We have 13 crystals of space group Amm2. We want one with a Debye temperature of 272.99 K, give or take 20.00 K. Each candidate is calculated separately with PET-OMAD-S in UPET 0.3.1.

One thing is known in advance: the mean atomic mass. This table gives it for each candidate.

\begin{tabular}{lr}
\hline
candidate & mean atomic mass (u) \\
\hline
Al2Ga2Sb3P & 74 \\
ZnSnAs2 & 83 \\
Cd4SeS3 & 78 \\
Al2In2Sb3As & 90 \\
Zn3Ag5 & 92 \\
Sc6AlGa3N10 & 32 \\
Ca2SnSb & 80 \\
Mo2Si3Ge & 58 \\
Lu3InPt3Sn2 & 162 \\
ZrWSi2Ge2 & 79 \\
TaNb2V3N6 & 50 \\
Zr3Ru2WSi3 & 83 \\
NbWO5 & 51 \\
\hline
\end{tabular}

Among crystals of space group Amm2, earlier results link the two properties. A higher mean atomic mass mostly comes with a lower Debye temperature. That guides the next choice.

Take Ca2SnSb first. It gives 225.17 K.

That is too low. So we want a crystal whose mean atomic mass is lower. We take Al2Ga2Sb3P, with a mean atomic mass of 74 u. It gives 277.11 K.

This is close enough to 272.99 K. So this crystal is the one we wanted.